At which pressure does the minimum direct gap of NaTaO3 (Pnma) reach 2.821 eV, within 0.010 eV? PBEsol calculations in SIESTA 5.4.2 answer this. Calculations are available only at the following settings: 0, 2, 4, 6 and 8 GPa.

The run at 0 GPa comes first and gives 2.549 eV. Since the first run sat at the edge of the available settings and fell short, the next run uses 2 GPa from the remaining side. The result is 2.627 eV. Still short of the target, the next run goes further, to 4 GPa, and yields 2.701 eV. Drawing a straight line through the last two results puts the target near 7.2 GPa. At 8 GPa, the nearest setting, the value is 2.848 eV. The target lies between the results at 4 GPa and 8 GPa, so the next run is at 6 GPa. It gives 2.781 eV. The search ends without a setting that meets the target. The settings 6 GPa and 8 GPa are adjacent, and their results enclose 2.821 eV, yet both lie outside the tolerance. Of the two, 8 GPa comes closest with 2.848 eV. Interpolating linearly gives about 7.2 GPa.